At which pressure does the maximum zone-centre phonon frequency without LO shift of BaBr2 (Pnma) come to 173 cm⁻¹, within 3 cm⁻¹? This is determined here by calculations with PBEsol, carried out in Quantum ESPRESSO. Only the settings 0, 2, 4 and 8 GPa were available for the runs.

The search begins at 4 GPa, with a result of 166 cm⁻¹.

As the result is too low and the direction of change is not yet known, we try 0 GPa next and obtain 135 cm⁻¹.

The direction of the last step was wrong. Going to 8 GPa, on the other side, gives 182 cm⁻¹.

Both neighbouring settings, 4 GPa and 8 GPa, miss the tolerance, although the target of 173 cm⁻¹ lies between their results. The search therefore reports 4 GPa as the closest, with 166 cm⁻¹. Interpolating linearly between the two results gives an estimate of about 5.8 GPa.

For reference, the runs described so far are listed below in the order of calculation.

| pressure (GPa) | max. phonon at Γ, no LO shift (cm⁻¹) |
|---|---|
| 4 | 166 |
| 0 | 135 |
| 8 | 182 |